We want the pressure at which the band gap of Ba2ZrTiO6 (P4/mmm) comes to 2.296 eV, give or take 0.010 eV. Calculations with PBE in Quantum ESPRESSO should tell us. For this study, runs are limited to 0, 4, 8 and 16 GPa, with nothing in between.

At 0 GPa, the first result is 2.233 eV.

Too low at the very first setting, which was already at the edge of the range. So the search can only continue on one side, and 4 GPa is the next stop. It returns 2.293 eV. The search ends here, since this is within the tolerance. Total: two runs.